Finding the share of Si replaced by C at which Si (diamond) reaches a target isotopically pure lattice thermal conductivity at 300 K

The question is at which share of Si replaced by C the isotopically pure lattice thermal conductivity at 300 K of Si (diamond) reaches 163.22 W/(m K), within 20.00 W/(m K). This can be answered with calculations using PET-OMat-S in UPET. Only the following settings can be run: 0, 62.5, 87.5 and 100 %.

A first run at 100 % comes out at 3150.06 W/(m K).

The first run used a setting at one end of the range, and its value came out too high. That leaves only the settings on one side, so the next run uses 87.5 %. It gives 245.69 W/(m K).

The direction was right, but the step was too short. At 0 % the result is 159.99 W/(m K).

That falls within the tolerance around the target, which ends the search.

Interpolated between the calculated points, the setting for exactly 163.22 W/(m K) is roughly 3.3 %.